Finding a crystal with a set band gap among crystals of space group R-3m that contain oxygen

We are looking among 10 crystals of space group R-3m that contain oxygen for one with a band gap of 0.923 eV, to within 0.200 eV. Each candidate is calculated separately with PBE in Elk. Keep in mind that the geometries were taken from a PBEsol relaxation done beforehand. The table below lists the mean atomic mass of each candidate, which is already known.

```json
[
  {"candidate": "MgZnO2", "mean atomic mass (u)": 30.42},
  {"candidate": "LiMoO2", "mean atomic mass (u)": 33.72},
  {"candidate": "NaScO2", "mean atomic mass (u)": 24.99},
  {"candidate": "LiWO2", "mean atomic mass (u)": 55.69},
  {"candidate": "LiAlO2", "mean atomic mass (u)": 16.48},
  {"candidate": "NiO", "mean atomic mass (u)": 37.35},
  {"candidate": "AlCuO2", "mean atomic mass (u)": 30.63},
  {"candidate": "InAgO2", "mean atomic mass (u)": 63.67},
  {"candidate": "ZnCuO2", "mean atomic mass (u)": 40.23},
  {"candidate": "V2CO", "mean atomic mass (u)": 32.47}
]
```

Among crystals of space group R-3m that contain oxygen, a higher mean atomic mass mostly goes with a smaller band gap, according to earlier results. This tells us where to look first.

First up is NaScO2, with a result of 4.099 eV.

To bring the value down we choose a higher mean atomic mass: ZnCuO2 has 40.23 u and gives 0.000 eV.

Fitting a straight line to the last two results gives an estimated mean atomic mass of 36.80 u. NiO, at 37.35 u, is the best match left. It yields 0.934 eV.

That meets the target of 0.923 eV within the tolerance, and the search stops here.